The question was which pressure brings the density of H9C11O (P-1) to 1.434 g/cm³, give or take 0.008 g/cm³. I answered it with rVV10 runs in the unnamed code. We can only run it at 0, 0.5, 1 and 2 GPa.

At 0 GPa, the result was 1.381 g/cm³. So far the value is too low. Since pressure raises the density, the next setting should be 0.5 GPa. It gives 1.432 g/cm³. This lies within the tolerance of the target. The search took two runs.